Objective: a uniaxial stress of 3.50 GPa ± 0.80 GPa for Co6WMo (P-6m2), reached by adjusting the strain along [11-20] under uniaxial stress. Method: MACE-MPA-0, run in MACE 0.3.16. The available settings are limited to -2, -1, +1 and +2 %, and no runs are possible in between.

The initial calculation is made at +2 % and returns 6.98 GPa.

Status: the value is too high. It is known that more stretching needs more tensile stress. Setting +1 % lies on the side this indicates, and its result is 3.68 GPa. That meets the target of 3.50 GPa within the set tolerance, so no further runs are needed.